Goal: find the share of Si replaced by Sn at which the volume per atom of Si5Ge3 (Cm) reaches 20.703 Å³, within 0.500 Å³. Calculations with PBEsol in VASP 6.6.1 are used to answer this. Only 0, 40, 60, 80 and 100 % are available as settings for the runs.

First run at 80 %: 28.056 Å³. That is too high, and one run does not show which way to move, so a second run goes at 40 %. It gives 24.315 Å³.

The target should fall at about 1 %, going by a straight line through the last two runs. 0 % is the nearest available choice and gives 20.945 Å³. Close enough to 20.703 Å³. Done after three runs.

Runs so far, in chronological order:

```
share replaced (%)	volume per atom (Å³)
80	28.056
40	24.315
0	20.945
```